The aim is to find, among 14 crystals that contain bromine, one with a formation energy of −1.047 eV/atom, within 0.070 eV/atom. We calculate the formation energy for one candidate at a time with PBE+D3(BJ) in CP2K 2026.2. Here is the volume per atom for each candidate, taken from earlier calculations.

<table>
<tr><th>candidate</th><th>structure</th><th>volume per atom (Å³)</th></tr>
<tr><td>Cs2CdHgBr6</td><td>Fm-3m</td><td>34.883</td></tr>
<tr><td>BaBiSe2Br</td><td>I4mm</td><td>35.150</td></tr>
<tr><td>BiSbBr6</td><td>C2</td><td>34.977</td></tr>
<tr><td>LiAlBr2Cl2</td><td>Cm</td><td>22.340</td></tr>
<tr><td>Cs2Pb2BrCl5</td><td>I4/mmm</td><td>37.264</td></tr>
<tr><td>Rb4PBr</td><td>P-6m2</td><td>37.085</td></tr>
<tr><td>AlCuBr2Cl2</td><td>Cm</td><td>23.180</td></tr>
<tr><td>Cs6IBrO2</td><td>P4/mmm</td><td>40.474</td></tr>
<tr><td>Ag6BrClO2</td><td>P4/mmm</td><td>18.096</td></tr>
<tr><td>RbSrIBr2</td><td>P4/mmm</td><td>44.639</td></tr>
<tr><td>Cs3I2Br</td><td>C2/m</td><td>46.096</td></tr>
<tr><td>Sr4GeBr4</td><td>P-43m</td><td>40.687</td></tr>
<tr><td>LiBiBr4</td><td>C2/m</td><td>29.622</td></tr>
<tr><td>Hg2PBr</td><td>R-3m</td><td>23.903</td></tr>
</table>

Among crystals that contain bromine, a larger volume per atom has mostly gone with a lower formation energy in earlier results, and the search uses that as a guide.

1. Starting with Cs6IBrO2, we get −1.360 eV/atom.
2. The result is below the target, so the next candidate should have a smaller volume per atom. BaBiSe2Br, with 35.150 Å³, comes out at −1.104 eV/atom.

So this is the crystal we were looking for.